The question addressed is at which biaxial strain in the (0001) plane the minimum direct gap of GaSe (R3m) reaches 1.18 eV, within 0.05 eV. This is answered by r2SCAN calculations in GPAW 26.7.0. The crystal structures had been relaxed with r2SCAN+D3(BJ) before these calculations were made. The runs are limited to -1.2, 0, +1.2 and +2.4 %, and no other settings can be calculated.

A first run was made at -1.2 %, giving 1.79 eV. As the value from the first run, made at the edge of the available settings, was too high, only settings on one side are left to be considered. The run with 0 % gives 1.47 eV.

According to a straight line through the last two points, the target lies at about +1.1 %. A run at the nearest setting, +1.2 %, yielded 1.16 eV. The result lies within the tolerance of the target, and no further runs are made. In total, three runs were required.